At what biaxial strain in the (0001) plane does GaIn3Se3S (P3m1) reach a band gap of 1.356 eV, to within 0.030 eV? To find out, we run G0W0@PBEsol calculations in VASP at several settings. The geometries going into these calculations come from a prior relaxation with PBE+D3(BJ). Only the following settings are available for runs: -1.6, -0.8, 0 and +0.8 %.

At 0 %, the first calculation comes out at 0.963 eV. Too low so far. A second run at -0.8 % will show which direction to take, and it gives 1.168 eV. The last two results, joined by a straight line, point to about -1.53 %. Running at the nearest available setting, -1.6 %, gives 1.357 eV. At -1.6 % we reach 1.357 eV, so the target is met. In all, three runs were needed.